This search runs through 9 crystals that contain oxygen one by one. It stops at a maximum atomic orbital moment of 0.084 μB, within 0.003 μB. All calculations use r2SCAN+SOC in VASP. Structure relaxation used a different method: PBEsol. The maximum atomic spin moment of every candidate is known from earlier calculations. It is listed below.

| candidate | structure | max. spin moment of an atom (μB) |
|---|---|---|
| VPbO2 | R-3m | 1.721 |
| NiO | R-3m | 1.545 |
| FeO | I4/mmm | 3.637 |
| CuSiO3 | R3c | 0.634 |
| VCuO2 | P6_3/mmc | 1.643 |
| Gd2CuO4 | I4/mmm | 6.726 |
| VSnO2 | R-3m | 1.798 |
| CdCoO2 | P4/mmm | 2.681 |
| GdLuO3 | P-3m1 | 6.726 |

For crystals that contain oxygen, maximum atomic spin moment and maximum atomic orbital moment tend to move in opposite directions. Earlier results show a larger maximum atomic spin moment mostly paired with a smaller maximum atomic orbital moment. This steers the choice.

First up: CdCoO2, with a calculated maximum atomic orbital moment of 0.030 μB. This undershoots. The search turns to NiO, whose maximum atomic spin moment is smaller at 1.545 μB. The result is 0.077 μB. The result is too low. Next is CuSiO3, with a smaller maximum atomic spin moment (0.634 μB). It gives 0.084 μB. The result for CuSiO3 is 0.084 μB, which meets the target. The search is done.